### W2SeS3 (Cm): adjusting pressure to reach a required density

At which pressure does the density of W2SeS3 (Cm) reach 8.563 g/cm³, within 0.030 g/cm³? This is answered by calculations with PET-OMat-S+D3(BJ) in UPET. The admissible settings are 0, 1, 2, 3 and 4 GPa, and no values between them are computed.

The search starts at 0 GPa. The result there is 8.245 g/cm³. The current value is too low, and pressure raises the density. Accordingly, 1 GPa is chosen next. It gives 8.411 g/cm³. A linear estimate gives about 1.9 GPa. The next run uses the nearest available setting, 2 GPa, and yields 8.550 g/cm³. The target is reached within the tolerance after three runs, and the search ends here.